The task is to find the biaxial strain in the (001) plane at which the density of Ba2IrO4 (I4/mmm) reaches 7.899 g/cm³, within 0.020 g/cm³. Calculations with rev-vdW-DF2 in CP2K 2026.2 answer it. The search is limited to -2, -1, 0, +1 and +2 %. Runs cannot be made at any other setting.

The search starts at 0 %. The result is 8.024 g/cm³. The value so far is too high. It is known that stretching a crystal usually lowers its density. The next setting is therefore +1 %. It gives 7.912 g/cm³. That is close enough to 7.899 g/cm³. No further runs are needed.